Runs with CHGNet 0.3.0 in the chgnet package are to find the biaxial strain in the (001) plane at which the mean nearest-neighbour distance of ZnCr2S4 (spinel) is 2.351 Å, within 0.001 Å. Settings other than -2.4, -1.6, -0.8 and 0 % cannot be run.

Start at -2.4 %, giving 2.344 Å.

Because stretching a crystal usually moves its atoms apart and the current value is too low, -1.6 % is tried next. It gives 2.351 Å.

This lies within tolerance. No further runs are needed.